Target: a mean nearest-neighbour distance of 2.944 Å (within 0.001 Å) for Rb4ZrSe4 (P-43m). The biaxial strain in the (110) plane is varied and each setting is calculated with PBEsol in VASP. Calculations are available only at -2, -1, 0, +1 and +2 %.

First run: -1 %, giving 2.939 Å.

The last result is too low. As stretching a crystal usually moves its atoms apart, the next candidate is 0 %, whose run gives 2.944 Å.

With this run the target of 2.944 Å is reached within the tolerance, after two runs in all.